Here I determine, with PBE calculations in SIESTA, the thickness of a film with (001) faces at which Na4SnS4 (P-42_1c) has a minimum direct gap of 2.321 eV within 0.007 eV. Before these calculations, the structures were relaxed with PBEsol. Runs were possible only at 3.5, 6.9, 10.4 and 13.9 Å, so the answer is limited to these settings.

My first run is at 10.4 Å and yields 2.212 eV. That is too low, and from one run I cannot tell which way to go, so I make a second run at 6.9 Å. It gives 2.220 eV. That moved in the right direction but fell short, so the next run is at 3.5 Å, further on, with 2.317 eV. This falls within the tolerance, so I ended the search.